Here we search for the biaxial strain in the (001) plane at which the mean nearest-neighbour distance of CdTe (zinc blende) equals 2.842 Å to within 0.002 Å, using Stillinger-Weber in LAMMPS. Calculations are only available at the following settings: 0, +1.2, +2.4 and +3.6 %.

At 0 %, the first run gives 2.817 Å.

The value so far is too low. Since stretching a crystal usually moves its atoms apart, the next setting to try is +1.2 %, which gave 2.830 Å.

From a straight line through the two latest points, the target should lie near +2.3 %. At +2.4 %, the nearest available setting, we get 2.843 Å.

With that, the result is within the tolerance and the search is done.